The question is which of 11 crystals that contain gallium has a band gap of 1.80 eV, within 0.10 eV. I calculate the band gap with GLLB-SC in GPAW 26.7.0, one candidate at a time. These values use structures that I first relax with PBEsol.

The mean atomic mass is known for all candidates, as listed below.

```
candidate     structure  mean atomic mass (u)
YSc2Ga3N6          P3m1                    39
Zn2AlGa2InO8         Pm                    39
Al3GaP4              Cm                    34
Ga2CdSe4          I-42m                    81
GaInO3         P6_3/mmc                    47
Ga2O3              Pbcn                    37
MgGa2O4          spinel                    33
Ga3AsP2              Cc                    58
YScGaN3            P3m1                    41
Al4Ga4AsP7         P3m1                    42
Al5GaAs6           Pmm2                    55
```

Earlier results for crystals that contain gallium show that those with a higher mean atomic mass mostly have a smaller band gap, and I use that to guide the choice. For Ga2O3, the first candidate, the band gap comes out at 4.56 eV. That is too high, so I take a crystal with a higher mean atomic mass next: Al5GaAs6, whose mean atomic mass is 55 u. It gives 2.46 eV. Going by a straight line through the last two results, the target lies near a mean atomic mass of 61 u. The closest remaining candidate is Ga3AsP2, at 58 u, which gives 2.29 eV. Since the result lies above the target, I pick Ga2CdSe4, whose mean atomic mass is higher at 81 u. It gives 1.87 eV. That is within the tolerance, so this is the crystal the search was for.